Finding the pressure at which Au2Bi (cubic Laves) reaches a target lattice parameter a

For Au2Bi (cubic Laves), where does the lattice parameter a hit 7.894 Å, to within 0.006 Å, as we vary the pressure? We find out with PET-OMAD-S in UPET. Keep in mind, though, that runs are possible at 0, 2, 4 and 6 GPa and nowhere in between.

Our opening run at 0 GPa yields 7.935 Å. The value so far is too high, and since pressure usually shortens the lattice parameters, the next setting to try is 4 GPa, which gives 7.854 Å. A straight line through the last two runs reaches the target at about 2.0 GPa. The nearest setting we can use is 2 GPa, and it gives 7.893 Å. So we have hit the target of 7.894 Å within the tolerance, and it took three runs in total.